### Looking through crystals that contain aluminium for a crystal with a given elastic constant C13

This search asks which of 11 crystals that contain aluminium reaches an elastic constant C13 of 38 GPa, within 3 GPa. The elastic constant C13 is computed for a single candidate at each step, with r2SCAN in the unnamed plane-wave code.

Here is the volume per atom of each candidate, as found in earlier calculations.

```
candidate	structure	volume per atom (Å³)
Al2PN	P-4m2	14.801
Th2AlH4	I4/mcm	13.571
YAl2N3	P-3m1	10.335
LuScAlBiO6	R3	12.143
ScAl2InN4	P3m1	12.655
LaSc2AlO6	R3	11.986
NbAl5Ni2	I4/mmm	13.795
AlGaAg2Se4	I-4	24.740
LaYAl2O6	P4/mmm	10.421
Nb3AlC2	P6_3/mmc	13.446
Al2GaInSb4	P-4m2	30.653
```

Earlier results give us a hint for crystals that contain aluminium. Those whose volume per atom is larger mostly have an elastic constant C13 that is lower, so we pick candidates with that in mind. The search begins with NbAl5Ni2, which gives 100 GPa. Too high. We move to Al2GaInSb4, whose volume per atom is larger at 30.653 Å³, and get 38 GPa. This is close enough, so the search ends with this crystal after two runs.